**Finding the share of Sn replaced by Ge that gives Sn4AsS2Cl (Pm) a set lattice parameter b**

Question: at which share of Sn replaced by Ge does the lattice parameter b of Sn4AsS2Cl (Pm) reach 3.88 Å, within 0.02 Å? Answered with rev-vdW-DF2 calculations in VASP. Only the settings 0, 25, 50, 75 and 100 % are open for runs.

The first run, at 25 %, gives 3.97 Å. Above target. To find the direction, a second run at 50 %: 3.94 Å. A straight line through the last two runs reaches the target at about 100 %. Nearest available setting: 100 %, giving 3.78 Å. From a linear estimate, the target lies at about 69 %. Running the nearest setting, 75 %: 3.89 Å. That is near enough to 3.88 Å, so the search ends after four runs.

Runs, in the order made:

| share replaced (%) | b (Å) |
|---|---|
| 25 | 3.97 |
| 50 | 3.94 |
| 100 | 3.78 |
| 75 | 3.89 |